For SiO2 (C2), I look for the strain along [010] under uniaxial stress at which the volume per atom comes to 16.94 Å³, within 0.01 Å³, using PET-OMAD-S+D3(BJ) in UPET. Keep in mind that the setup allows -2, -1, 0, +1 and +2 % and nothing else.

Starting at 0 %, I get a value of 16.97 Å³. The value so far is too high. Since stretching a crystal usually gives it more volume, I move to -2 %, which gives 16.83 Å³.

The target sits between what -2 % and 0 % give. I run -1 %, between them, which gives 16.90 Å³. Although 16.94 Å³ falls between the results for the neighbouring settings -1 % and 0 %, neither of them comes within the tolerance, so the search ends without a match. Of the two, 0 % comes closest with 16.97 Å³, and interpolating linearly between them puts the target near -0.4 %.